Target: a shortest interatomic distance of 2.084 Å for BeS (zinc blende), give or take 0.001 Å. The setting to find is the uniaxial strain along z. Calculations are done with LDA in the unnamed code. The available settings are -3, -2.5, -1.5, -0.5, 0, +0.5, +1, +1.5, +2.5 and +3 %. There are no runs at any other setting.

At 0 %, the result is 2.077 Å. We know that stretching a crystal usually moves its atoms apart. With the current value too low, that points to +1 %, and the run there gives 2.084 Å. That meets the target of 2.084 Å within the tolerance, which ends the search.